### Data for crystals of space group Pm-3m that contain platinum: locating a given density

This section records a search among 12 crystals of space group Pm-3m that contain platinum for one with a density of 9.70 g/cm³, with a tolerance of 0.30 g/cm³. Candidates are calculated one after another with PBE using VASP. Each candidate is listed below together with its mean atomic mass, which is already known.

```
candidate  mean atomic mass (u)
VPt3Si                    132.9
MgPt3N                    124.7
Ti4Pt3                    111.0
RbPtH6                     35.8
Ca4Pt3                    106.5
Pt3WTe                    179.3
PtP4                       63.8
Zn3CdPt                   100.7
ScPt3B                    128.2
LiCo3Pt                    75.8
Mg3PtCl                    60.7
Mg3PtN                     56.4
```

The choice is guided by earlier results for crystals of space group Pm-3m that contain platinum: within that group, those with a higher mean atomic mass mostly show a higher density. For Pt3WTe, the first candidate, the density comes out at 12.85 g/cm³. Too high, so the search moves to a lower mean atomic mass. VPt3Si, at 132.9 u, yields 12.06 g/cm³. Since the result exceeds the target, Ca4Pt3 is chosen next for its lower mean atomic mass of 106.5 u. Its value is 6.33 g/cm³. Joining the last two results by a straight line gives a mean atomic mass of about 122.0 u for the target. MgPt3N, with 124.7 u, is the closest of those remaining and gives 13.99 g/cm³. A linear estimate based on the last two results puts the required mean atomic mass at about 114.5 u. The nearest candidate left is Ti4Pt3, with 111.0 u, and the calculation gives 9.54 g/cm³. The crystal sought has therefore been found, after five runs.